Searching crystals of space group R-3m for a wanted Young's modulus

Let's search 9 crystals of space group R-3m for one whose Young's modulus comes to 39.76 GPa, within 4.00 GPa, calculating one candidate at a time with optB88-vdW in SIESTA. So we start from what earlier calculations give for the volume per atom of each candidate:

| candidate | volume per atom (Å³) |
|---|---|
| HgCl2 | 26.383 |
| Mg3ZnO4 | 9.744 |
| Cd | 22.303 |
| FeCl2 | 20.973 |
| Sr2NF | 18.899 |
| BaSrF4 | 17.865 |
| CoCl2 | 20.505 |
| YGaN2 | 12.336 |
| Ge2SeS | 22.364 |

Going by earlier results for crystals of space group R-3m, those whose volume per atom is larger mostly have a Young's modulus that is lower. That steers the next pick.

We start with BaSrF4, whose Young's modulus comes out as 80.38 GPa. The value is too high. A crystal with a larger volume per atom is taken next, FeCl2 (20.973 Å³), and gives 38.01 GPa. So this is the crystal we were looking for.